## Picking from crystals of space group R3m by Debye temperature

Goal: which of 8 crystals of space group R3m has a Debye temperature of 328.07 K, within 20.00 K? Debye temperature calculated one candidate at a time, with PET-OMAD-S in UPET 0.3.1.

Volume per atom of the candidates, from earlier calculations:

```
candidate      volume per atom (Å³)
Zn4CdS5                      20.258
AlIn4Sb2As3                  29.609
Ti4PdPt3SiSn3                18.632
GaBN2                         8.568
Ga8Bi2SbP5                   23.613
Li3NbTe3S                    31.727
SiSn2Pb5                     36.722
TiTaVC2                      11.358
```

Earlier results on crystals of space group R3m: as the volume per atom rises, the Debye temperature mostly falls. A larger volume per atom usually means a lower Debye temperature. This guides which candidate to try.

First candidate: TiTaVC2. Debye temperature: 533.59 K.

Over target, so larger volume per atom next. Candidate Zn4CdS5, volume per atom 20.258 Å³. Result: 314.28 K.

The crystal we looked for is found. The search ends.